**Choosing one of the crystals of space group R-3m that contain nitrogen by its lattice parameter c**

I tried to identify which of 11 crystals of space group R-3m that contain nitrogen has a lattice parameter c matching 14.802 Å within 0.060 Å. For this I ran PBE calculations in ABINIT, one candidate at a time. The candidates and their known mean atomic mass are given in the following table.

```
candidate	mean atomic mass (u)
YInN2	58
InAlN2	42
ScAlN2	25
Hf5SiN8	74
ScInN2	47
Zr5SiN8	43
ZnSiN2	30
SiGe5N8	36
MgCN2	16
ScGaN2	36
Ti5SiN8	27
```

I chose the next candidate based on earlier results for crystals of space group R-3m that contain nitrogen, where a higher mean atomic mass usually comes with a larger lattice parameter c.

I started with ZnSiN2, which gave 15.055 Å. This was too high, so I chose a crystal with a lower mean atomic mass next: ScAlN2, whose mean atomic mass is 25 u. It gave 14.810 Å. I took this crystal as the answer, having made two runs.